**Target volume per atom for GaSb (zinc blende): search over share of Sb replaced by P**

Calculations with PBE in GPAW 26.7.0 are used to determine the share of Sb replaced by P at which the volume per atom of GaSb (zinc blende) equals 22.01 Å³, within 0.40 Å³. Runs can be performed at 0, 25, 50, 75 and 100 %, and at no other setting.

The first run, at 75 %, gives 23.28 Å³. Being too high, and with the direction not yet known from one run, the result calls for a second run at 100 %. This gives 21.30 Å³. The search ends without a match. The settings 75 % and 100 % are adjacent, and their results bracket the target of 22.01 Å³, yet both fall outside the tolerance. The closest result, 21.30 Å³, belongs to 100 %. A straight line between the two results meets the target at approximately 91 %.